To find the biaxial strain in the (001) plane giving CdF2 (fluorite) a volume per atom of 13.644 Å³ (tolerance 0.030 Å³), a series of PET-OMat-S calculations was carried out in UPET. The settings open to calculation are limited to -1.6, -0.8, 0, +0.8 and +1.6 %.

At 0 %, the first calculation gives 13.799 Å³. At this stage the result is too high. It is known that stretching a crystal usually gives it more volume, so the search moved to -0.8 %, which gave 13.664 Å³. That is close enough to the target of 13.644 Å³, and the search stops after two runs.